Which of 12 crystals that contain selenium has a transverse speed of sound of 1.55 km/s, within 0.04 km/s? The transverse speed of sound is calculated for one candidate at a time with PBEsol in VASP.

As a starting point, the table below gives the volume per atom of each candidate, taken from earlier calculations.

| candidate | volume per atom (Å³) |
|---|---|
| MgZn3Se4 (Cm) | 23.4 |
| Sn4TeSe2S (Pmmm) | 26.7 |
| ZnSe3C (R-3c) | 19.8 |
| Zn3Cd2Se2S3 (R3m) | 22.6 |
| WSeO6 (P4mm) | 13.0 |
| ZnAlSbSe (R3m) | 26.0 |
| MgHg3Se2S2 (R3m) | 26.5 |
| BeCd2Se3 (P3m1) | 24.3 |
| Cd3HgTe2SeS (Cm) | 30.3 |
| Cd5Te4Se (R3m) | 33.0 |
| Mg2InAgSe4 (I-42m) | 26.7 |
| Pb4Se3S (Pm-3m) | 27.8 |

Earlier results for crystals that contain selenium show that those with a larger volume per atom mostly have a lower transverse speed of sound. This tendency guides the choice among the candidates.

Starting with ZnSe3C, we obtain a transverse speed of sound of 1.89 km/s. Since the result is too high, the next candidate should have a larger volume per atom. We choose Zn3Cd2Se2S3, with 22.6 Å³, and obtain 2.16 km/s. The calculation for Zn3Cd2Se2S3 does not follow the rule of thumb, since the result moves away from the target. Other factors besides the volume per atom matter, so we continue. With the result above the target, we continue with Cd3HgTe2SeS, whose volume per atom is larger at 30.3 Å³. It gives 1.52 km/s. This value agrees with the target of 1.55 km/s within the tolerance, so this crystal is the one looked for.